Among 12 crystals that contain aluminium, we look for one whose elastic constant C13 equals 32.50 GPa within 5.00 GPa. UPET calculates the elastic constant C13 at the PET-OMat-S level for one candidate at a time.

Earlier calculations give the volume per atom of each candidate, as listed below.

| candidate | structure | volume per atom (Å³) |
|---|---|---|
| Al6CoNi4Pt | P4/mmm | 12.40 |
| Al2Ga3Sb2P3 | R3m | 24.38 |
| Sc4AlN5 | I4/m | 11.00 |
| Cr4AlN3 | P6_3/mmc | 10.04 |
| Al5Sb4P | R3m | 28.23 |
| LaAl2BiO6 | P4/mmm | 10.96 |
| AlInAu2O4 | R-3m | 13.30 |
| TiTaAl2Co4 | P4/mmm | 12.67 |
| Al2RhIr | P3m1 | 14.73 |
| YSc2Al2N5 | R-3m | 10.91 |
| Al7Co | P-6m2 | 15.43 |
| NbAl3Ni2 | P4/mmm | 13.59 |

Among crystals that contain aluminium, those with a larger volume per atom mostly have a lower elastic constant C13, according to earlier results. We use this to choose the next candidate.

1. Starting with NbAl3Ni2, we obtain 126.00 GPa.
2. To bring the value down, we pick a crystal with a larger volume per atom, Al2Ga3Sb2P3 at 24.38 Å³. It gives 32.96 GPa.

This crystal fits the target of 32.50 GPa, and the search stops here.